# Finding the pressure that gives KI (rock salt) a chosen lattice parameter a

At which pressure does the lattice parameter a of KI (rock salt) reach 6.6065 Å, within 0.0200 Å? We answer this with r2SCAN calculations in VASP 6.6.1. The setting must come from the list 0, 1.5, 3 and 4.5 GPa, as these are the only values at which a run is possible.

The search opens with a run at 0 GPa. It yields 7.0949 Å.

The value so far is too high. Since pressure usually shortens the lattice parameters, the next run moves to 1.5 GPa, which gives 6.8733 Å.

Drawing a straight line through the last two results, we expect the target at about 3.3 GPa. The nearest setting we can use is 3 GPa, which yields 6.7229 Å.

The last two runs, joined by a straight line, point to roughly 4.2 GPa. We choose 4.5 GPa, the nearest available setting, and find 6.6080 Å.

This meets the target 6.6065 Å within the tolerance and ends the search after four runs.